To find the biaxial strain in the (0001) plane at which the band gap of Ba2CuO2F (R-3m) is 2.59 eV, within 0.01 eV, I ran a series of calculations with r2SCAN+D3(BJ)-ATM in the unnamed code. I should add that I can only run the calculations at -1, 0, +1 and +2 % and at nothing in between.

The first setting was 0 %, with a result of 2.52 eV. This was below the target, but with only one run I could not tell which direction to take, so I tried +1 % next and got 2.46 eV. From a linear estimate based on the last two runs, the target should lie near -1.2 %, so I went to the nearest available setting, -1 %, and got 2.59 eV. Since this lies within the tolerance, the search was complete after three runs.